**Selecting from crystals that contain zinc by maximum zone-centre phonon frequency without LO shift**

Among 16 crystals that contain zinc, we look for one with a maximum zone-centre phonon frequency without LO shift of 151.64 cm⁻¹, within 20.00 cm⁻¹. Each candidate is calculated in turn, using PBEsol in VASP. The following table collects the bulk modulus of the candidates, as found in earlier calculations.

| candidate | structure | bulk modulus (GPa) |
|---|---|---|
| ZnCdW2O8 | P2 | 139.14 |
| MgZn2Se3 | I-4m2 | 58.54 |
| Zn2Cd3TeS4 | I-4m2 | 62.02 |
| MnZnCl2F2 | Cmmm | 78.81 |
| Zn3HgSeS3 | R3m | 69.97 |
| MgZnCdSe3 | P3m1 | 53.34 |
| ZnSe | zinc blende | 65.49 |
| Zn3CdO4 | R-3m | 174.70 |
| Zn2GeSn2O8 | C2/m | 51.63 |
| RbZnBi | P4/nmm | 19.18 |
| Mg5Zn2O7 | R-3m | 167.80 |
| Zn2TeSe | P3m1 | 56.19 |
| SrZn5 | P6/mmm | 66.22 |
| ZnSe | P6_3mc | 65.26 |
| ZnF2 | rutile | 111.99 |
| Ca2ZnO3 | P-3m1 | 133.13 |

Earlier results for crystals that contain zinc show that those with a higher bulk modulus mostly have a higher maximum zone-centre phonon frequency without LO shift. This guides the choice of the next candidate.

1. For the first candidate, Zn2TeSe, the calculation gives 212.46 cm⁻¹.
2. The value exceeds the target, so we turn to a crystal with a lower bulk modulus. For Zn2GeSn2O8, at 51.63 GPa, the result is 687.99 cm⁻¹.
3. The result for Zn2GeSn2O8 runs against the guide and away from the target, which shows that the bulk modulus alone does not settle the matter. The search continues. To bring the value down, we pick RbZnBi, whose bulk modulus of 19.18 GPa is lower. This yields 150.97 cm⁻¹.

This is the crystal we were looking for, and the search ends here.